The aim is to find the biaxial strain in the (0001) plane for which YSc2N3 (P-3m1) has an in-plane stress of 4.17 GPa, to within 0.40 GPa. Calculations with PBEsol, carried out in VASP, serve this purpose. For this purpose, computations are limited to the values -1, -0.5, +0.5 and +1 %.

A first calculation is carried out at +0.5 % and returns 2.15 GPa.
It is known that more stretching needs more tensile stress. As the value at this stage is too low, the search proceeds to +1 %, which gives 4.23 GPa.
This value lies within the tolerance, and the search concludes.